## Selection of a crystal with a given longitudinal speed of sound from a set of crystals of space group P6_3mc

Calculations with SevenNet-0 in SevenNet 0.13.0 are used to find, among 12 crystals of space group P6_3mc, a crystal whose longitudinal speed of sound equals 10.91 km/s to within 0.20 km/s. Only one candidate is calculated at a time.

For each candidate, the volume per atom has been obtained in earlier calculations. These values are collected in the table below.

\begin{tabular}{lr}
\hline
candidate & volume per atom (Å³) \\
\hline
CaGaAsO & 19.7 \\
TaSiC2 & 12.2 \\
CaInAsO & 22.2 \\
SiC & 10.5 \\
MnFe4W & 11.8 \\
CaAlAsO & 19.2 \\
TiSiC2 & 11.6 \\
LiRuN & 12.7 \\
HfSiC2 & 12.8 \\
ZrSiC2 & 13.2 \\
MnZn4S5 & 20.6 \\
ZrSi2C3 & 12.3 \\
\hline
\end{tabular}

The choice of the next candidate was guided by earlier results for crystals of space group P6_3mc, according to which the longitudinal speed of sound mostly falls as the volume per atom rises.

The search is started with CaGaAsO, which gives 4.38 km/s. A crystal with a smaller volume per atom is required because the result lies below the target. SiC, with a volume per atom of 10.5 Å³, is calculated next and gives 10.81 km/s. This is within the tolerance of the target, 10.91 km/s, and this crystal is therefore identified as the one sought. The search ended after two runs.